Which biaxial strain in the (100) plane gives Zn3Se2S (Cmc2_1) the minimum direct gap we want?

Using HSE06@PBE in GPAW, I look for the biaxial strain in the (100) plane at which the minimum direct gap of Zn3Se2S (Cmc2_1) equals 2.77 eV, within 0.01 eV. All calculations start from structures relaxed with another method, r2SCAN. For this exercise, runs are possible at -4.5, -3, -1.5 and 0 % only.

Starting at −1.5 %, I obtain 2.72 eV. Since the result is too low and one run shows no direction, I add a run at −4.5 %. It gives 2.80 eV. Drawing a straight line through the last two results, I expect the target near −3.4 %. I run the closest available setting, −3 %, and get 2.77 eV. Close enough: the search finishes here, after three runs in total.